This search concerns LaZn (CsCl type): which pressure brings its volume per atom to 24.129 Å³, within 0.100 Å³? Each run is a calculation with PBEsol in Quantum ESPRESSO. Calculations are possible at 0, 2, 4 and 6 GPa and at no other settings.

At 0 GPa, the first calculation yields 25.097 Å³.
It is known that pressure lowers the volume per atom. With the current value too high, this points to 4 GPa as the next setting, which gives 23.435 Å³.
The last two runs, joined by a straight line, point to about 2.3 GPa. At 2 GPa, the nearest setting available, the result is 24.157 Å³.
The result lies within the tolerance of the target value, so the search is complete after three runs.